The question is at which share of N replaced by P the electron affinity of BN (single layer) reaches 2.51 eV, within 0.20 eV, and PBE calculations in VASP are used to find it. Keep in mind that the available settings are limited to 0, 25, 50, 75 and 100 %.

The search begins at 50 %, which gives 3.17 eV.

That is higher than wanted. To find out in which direction to move, a second run was done at 100 %, with the result 4.22 eV.

Following a linear estimate based on the last two runs, the target lies near 19 %. The nearest available choice, 25 %, gives 2.42 eV.

This is close enough to the target of 2.51 eV, and the search ends after three runs.